# Finding a crystal with a given band gap among crystals that contain germanium

The task: find one of 12 crystals that contain germanium whose band gap is 0.990 eV, within 0.200 eV. We calculate candidates one by one with TASK in GPAW 26.7.0. r2SCAN provides the relaxed structures. The calculations here start from them.

We already know the mean atomic mass for each candidate:

| candidate | mean atomic mass (u) |
|---|---|
| Zr2SiGeO8 (I-4) | 34 |
| Zn2GeSnO6 (R3) | 42 |
| CsGeCl3 (cubic perovskite) | 62 |
| Ge11Sn5 (P3m1) | 87 |
| SiGeSn2O8 (I-4m2) | 39 |
| GeN2 (Pa-3) | 34 |
| Si7Ge5 (P3m1) | 47 |
| Si3Ge5 (P3m1) | 56 |
| Ge3C5 (Cm) | 35 |
| Sr2SiGeN4 (I-4) | 41 |
| Be2GeSnSb4 (I-4) | 87 |
| TiGeSn2O8 (Cmm2) | 40 |

We draw on earlier results for crystals that contain germanium. In these, a higher mean atomic mass mostly means a smaller band gap. That steers the choice. The search begins with Si3Ge5, at a band gap of 0.691 eV. Too low. Si7Ge5 has a lower mean atomic mass, 47 u. Its result is 0.984 eV. This crystal fits the target of 0.990 eV. We end the search here.